# The minimum direct gap as a selection criterion for crystals that contain silicon

This experiment searches 16 crystals that contain silicon for a minimum direct gap of 6.274 eV, allowing 0.200 eV either way. Each candidate is calculated separately with HSE06, using Quantum ESPRESSO. The structures used here had been relaxed beforehand with a different method, r2SCAN.

Known values of the mean atomic mass for the candidates are as follows.

| candidate | structure | mean atomic mass (u) |
|---|---|---|
| ScNbSi2O8 | I-4m2 | 26.84 |
| VCoSi | half-Heusler | 45.99 |
| HfSiO4 | F-43m | 45.10 |
| SiO2 | rutile | 20.03 |
| TiSi3C4 | P3m1 | 22.52 |
| SiC | zinc blende | 20.05 |
| TiSiO4 | Pmc2_1 | 23.32 |
| Al2SiO5 | C2/c | 20.26 |
| Hf3Si3N8 | R3 | 52.27 |
| SiC | P6_3mc | 20.05 |
| SiO2 | P6_222 | 20.03 |
| TiSi3C4 | Amm2 | 22.52 |
| TiSi3O8 | P3m1 | 21.68 |
| Mg2TiSiO6 | R3 | 22.06 |
| VIrSi | half-Heusler | 90.42 |
| MgSiO3 | R3c | 20.08 |

Earlier results for crystals that contain silicon show that those with a higher mean atomic mass mostly have a smaller minimum direct gap. This guides the choice of the next candidate.

Candidate 1 is Mg2TiSiO6, giving 5.259 eV.

Because the last result falls short of the target, SiO2 (rutile) is taken next for its lower mean atomic mass of 20.03 u. Its result is 7.623 eV.

The result lies above the target, which points to a higher mean atomic mass. The next candidate is Al2SiO5, with 20.26 u, and it gives 8.011 eV.

The result for Al2SiO5 moved away from the target, against the rule of thumb, so the mean atomic mass is not all that counts. The search continues. Since the value is too high, the next crystal should have a higher mean atomic mass. The choice is TiSi3O8, at 21.68 u, and it yields 6.167 eV.

This value satisfies the tolerance, and the search among the crystals stops with this one.